**Locating a crystal with a given surface energy among films with (10-10) faces that contain antimony**

For 8 films with (10-10) faces that contain antimony, a surface energy of 1.1 J/m² is sought, within 0.1 J/m². One candidate at a time is calculated, using PBEsol in VASP. Values of mean nearest-neighbour distance from earlier calculations are available for all candidates. They are shown here.

| candidate | crystal structure | film | mean nearest-neighbour distance (Å) |
|---|---|---|---|
| CrFeSb2(10-10) | P-3m1 | 3.4 Å | 2.5717 |
| FeSb(10-10) | NiAs type | 13.7 Å | 2.5109 |
| SbTe(10-10) | P-3m1 | 12.4 Å | 2.8952 |
| LiSbTe2(10-10) | P-3m1 | 7.4 Å | 2.8436 |
| InSb(10-10) | wurtzite | 11.9 Å | 2.7979 |
| NiCuSb2(10-10) | P-3m1 | 10.5 Å | 2.5185 |
| CuAuSb2(10-10) | P-3m1 | 3.7 Å | 2.6267 |
| PdSb(10-10) | NiAs type | 10.6 Å | 2.6832 |

For films with (10-10) faces that contain antimony, earlier results indicate that a larger mean nearest-neighbour distance mostly goes with a lower surface energy. The candidates are chosen with this in mind.

First, CuAuSb2(10-10) is calculated. The result is 0.4 J/m².

Too low a value is found. Next comes FeSb(10-10), whose mean nearest-neighbour distance is smaller, at 2.5109 Å. The result is 1.4 J/m².

From a straight line through the last two results, about 2.5456 Å is expected for the mean nearest-neighbour distance. CrFeSb2(10-10) is nearest among those left, with 2.5717 Å. It gives 1.3 J/m².

The search ends without a match. From the results so far and the search rule, the wanted crystal should have a mean nearest-neighbour distance between 2.5717 Å and 2.6267 Å. No untried candidate falls in this range. The closest result was obtained for CrFeSb2(10-10), at 1.3 J/m².